Search among 13 crystals that contain aluminium for a maximum zone-centre phonon frequency without LO shift of 837.42 cm⁻¹, tolerance 20.00 cm⁻¹. Each candidate run separately with PET-OMat-S+D3(BJ) in UPET 0.3.1. Below is the mean nearest-neighbour distance for every candidate, taken from earlier calculations.

| candidate | structure | mean nearest-neighbour distance (Å) |
|---|---|---|
| Al3In2AsP4 | R3m | 2.3971 |
| Al6MoO12 | R-3 | 1.8713 |
| Al2TeSe | P-6m2 | 2.5500 |
| LiAlI4 | P-4m2 | 2.6869 |
| Al4AsP3 | Amm2 | 2.3714 |
| Al4Se3S | Cm | 2.4024 |
| Al3Ga2InSb6 | Pm | 2.6718 |
| YAlN2 | I4_1/amd | 2.0404 |
| Al12BiSb2As3P6 | P1 | 2.4127 |
| LaAlS3 | I-4m2 | 2.5082 |
| GdScAlN3 | Imm2 | 2.1521 |
| Al4Sb3As | R3m | 2.5837 |
| Al4PN3 | P-6m2 | 1.9526 |

For crystals that contain aluminium, a larger mean nearest-neighbour distance mostly goes with a lower maximum zone-centre phonon frequency without LO shift. That is from earlier results. We use it to pick the next candidate.

Started with Al3In2AsP4. Got 465.42 cm⁻¹.

Under target, so smaller mean nearest-neighbour distance next. Candidate Al6MoO12, mean nearest-neighbour distance 1.8713 Å. Result: 831.86 cm⁻¹.

The crystal we looked for is found. The search ends.